The task is to find, among 12 crystals of two elements, a crystal with a maximum instantaneous d-shell moment of 1.729 μB, give or take 0.080 μB. We compute the candidates one by one with PBEsol+DMFT in w2dynamics. Geometries were taken from an earlier relaxation with PBEsol. The calculations assume a paramagnet at 600 K. For each candidate, the maximum lasting d-shell moment is known from earlier calculations:

```
candidate,structure,max. lasting moment of a d shell (μB)
Mn3Ge,Cu3Au type,1.92
MnCu5,Cmmm,3.53
Mn3P4,Immm,3.49
IrMo,Pmma,0.10
FeS,NiAs type,0.48
FeCo,Amm2,0.68
Mn3Si,Pm-3n,0.72
Co7Ni,Fm-3m,0.73
VO2,rutile,0.61
VSi2,Fddd,0.18
NiSe,rock salt,0.18
MnAg3,P4/mmm,3.85
```

Earlier results show a trend for crystals of two elements. A larger maximum lasting d-shell moment usually comes with a larger maximum instantaneous d-shell moment. We choose candidates with this in mind.

We calculate FeCo first and get 1.958 μB.

Since the result is too high, the next candidate has a smaller maximum lasting d-shell moment: FeS, at 0.48 μB, giving 1.723 μB.

This crystal fits, and the search is done after two runs.